The task is to find the biaxial strain in the (001) plane at which Si2GeSnO8 (Pmmm) has a minimum direct gap of 4.779 eV, allowing a deviation of 0.040 eV. To do so, we perform calculations with PBE0@PBE in GPAW. All structures had been relaxed beforehand, using PBEsol. It should be kept in mind that runs are possible at 0, +1, +2 and +3 % and at no other settings.

Our starting point is +1 %, which gives 4.511 eV.
The value is below the target, but one run alone does not show which way to move. A second run at +2 % yields 4.222 eV.
If we draw a straight line through the last two runs, it meets the target at roughly +0.1 %. We therefore take the nearest available setting, 0 %, and obtain 4.800 eV.
Since this value is close enough to the target of 4.779 eV, the search is complete. It took three runs.